Selecting from crystals of four elements by volume per atom

Which of 11 crystals of four elements has a volume per atom of 13.35 Å³, within 0.60 Å³? The volume per atom is calculated for one candidate at a time with SCAN in VASP.

As a guide, the known values of the mean atomic mass are listed below for each candidate.

```
candidate,structure,mean atomic mass (u)
Al3NiCuRu,P3m1,50.71
In4TeSeS4,P1,79.41
AlGaIn10N12,I-42m,58.87
TaAu3Te2S2,Cmm2,136.40
Ga2In2As3P,P3m1,78.10
AlGa3In2As6,P31m,76.28
KLaSn2O6,P4/mmm,51.14
MgAgAuSn,F-43m,111.96
Mg4SiGeO8,F-43m,23.28
Si2SnPbO8,Cmmm,42.51
ZrTiTaSi6,P2,54.28
```

Among crystals of four elements, a higher mean atomic mass has mostly gone together with a larger volume per atom in earlier results, and the choice of candidates is guided by this.

1. For Al3NiCuRu, the first candidate, the volume per atom comes out as 12.45 Å³.
2. With the result below the target, we continue with ZrTiTaSi6, whose mean atomic mass is higher at 54.28 u. It gives 14.92 Å³.
3. The value exceeds the target, so we turn to a lower mean atomic mass and calculate KLaSn2O6 (51.14 u), which yields 13.34 Å³.

With this result, the crystal sought has been found, after three runs in total.